Which crystal should we pick? The candidates are 14 crystals that contain nitrogen. The goal is a shear modulus of 48 GPa, within 5 GPa. We compute the shear modulus of each candidate separately, with PET-OMat-S in UPET.

Earlier calculations give the formation energy of each candidate. They are listed below.

| candidate | formation energy (eV/atom) |
|---|---|
| Al4GaB7N12 (P3m1) | -0.9092 |
| Ti3Nb2VN6 (Amm2) | -1.3667 |
| In4SbP2N (P-4m2) | 0.0062 |
| Si5SnN8 (Pm) | -0.8341 |
| ScAlGa3InN6 (R3) | -0.7306 |
| TiNbCrN3 (P-3m1) | -1.0556 |
| Zr2HfN3 (Immm) | -1.8191 |
| AlGaIn3N5 (R3m) | -0.2760 |
| Al2PN (R-3m) | -0.4838 |
| ScAlGa2N4 (Pm) | -0.9902 |
| B4AsPN2 (R3m) | -0.0782 |
| CdSnN2 (P-4m2) | 0.2132 |
| HfTi4C2N3 (Imm2) | -1.4529 |
| ZnCd2WN4 (Pc) | -0.1100 |

For crystals that contain nitrogen, past results show a trend. When the formation energy is higher, the shear modulus is mostly lower. We let this guide the search. We start with TiNbCrN3. The result is 121 GPa. Above the target, so the next candidate should have a higher formation energy. B4AsPN2, at -0.0782 eV/atom, gives 142 GPa. The value for B4AsPN2 went the wrong way. A rule of thumb is only a tendency. Clearly the formation energy is not the whole story. We keep searching. Since the value exceeds the target, the next candidate should have a higher formation energy. This is CdSnN2, at 0.2132 eV/atom, which yields 51 GPa. This crystal is the one we were looking for.